Solution: picking one of the crystals that contain germanium with a set density

Using MACE-MPA-0 in MACE, candidates among 13 crystals that contain germanium are calculated one by one until one has a density within 0.2 g/cm³ of 9.5 g/cm³. The table gives the known mean atomic mass of the candidates:

```
candidate           mean atomic mass (u)
ZrSi3Ge2C2 (Cm)                    43.10
ZrNbSiGe (Pmmm)                    71.21
Si5GeC2 (Cm)                       29.63
In2SiGeO7 (C2/m)                   40.21
Ge3Sn4Pb3 (Imm2)                  131.43
SiGe2SnO8 (C2/m)                   35.00
V2CoRhGe2 (Pmn2_1)                 68.16
TaCo6Ge6 (P6/mmm)                  74.64
Sc2SiGeO7 (Cm)                     27.51
Si3Ge4Sn (Cc)                      61.69
Cu2HgGeS4 (I-4)                    66.07
Li4GeSn3N4O4 (P1)                  36.03
Mn2ZnNi4Ge (C2/m)                  60.33
```

To choose the next candidate, use the trend seen earlier for crystals that contain germanium: those with a higher mean atomic mass mostly have a higher density.

For Mn2ZnNi4Ge, the first candidate, the calculation gives 8.3 g/cm³.

That is too low, so a crystal with a higher mean atomic mass comes next: TaCo6Ge6, with a mean atomic mass of 74.64 u. It gives 9.5 g/cm³.

The search therefore ends here, after two runs, with the crystal that reaches 9.5 g/cm³.